On the strain along [0001] under uniaxial stress required for a target volume per atom in NbN (NiAs type)

Calculations with PBE in VASP serve to establish the strain along [0001] under uniaxial stress at which NbN (NiAs type) attains a volume per atom of 10.774 Å³, within 0.009 Å³. The available runs are restricted to the settings -1, 0, +1 and +2 %.

The first run, at 0 %, gives 10.713 Å³.
It is known that stretching a crystal usually gives it more volume. With the present value too low, the appropriate next setting is +1 %, and it gives 10.777 Å³.
With this result the target of 10.774 Å³ is met within the tolerance, and the search ends.